Matching a target band gap among crystals that contain selenium

We search 10 crystals that contain selenium for one with a band gap of 3.04 eV within 0.10 eV, calculating the band gap with PBE in ABINIT 10.8.3 for one candidate at a time. Before these calculations, the crystal structures are relaxed with PBEsol. The table below lists the mean atomic mass of each candidate, which is known beforehand.

```
candidate	structure	mean atomic mass (u)
K2SeBr6	Fm-3m	70.73
ZnCd4Se5	Cm	90.99
CdSe	rock salt	95.69
Mg5SeS4	I-4m2	32.87
Mg3ZnSe2S2	P4/mmm	45.04
MgSe	wurtzite	51.64
ZnBeTeSe	P3m1	70.24
Mg3CdSe2S2	Cmm2	50.92
Sc4Te2Se	R-3m	73.43
Zr3TiSe8	P-43m	79.44
```

For crystals that contain selenium, earlier results link a higher mean atomic mass to a smaller band gap in most cases, which directs the search. We start with MgSe, whose band gap comes out at 2.67 eV. To bring the value up, we select Mg3ZnSe2S2, whose mean atomic mass of 45.04 u is lower, and obtain 0.00 eV. Contrary to the rule of thumb, Mg3ZnSe2S2 lands further from the target, which shows that mean atomic mass is not all that counts. The search goes on. To bring the value up, we select Mg5SeS4, whose mean atomic mass of 32.87 u is lower, and obtain 2.99 eV. The result identifies this crystal as the one sought.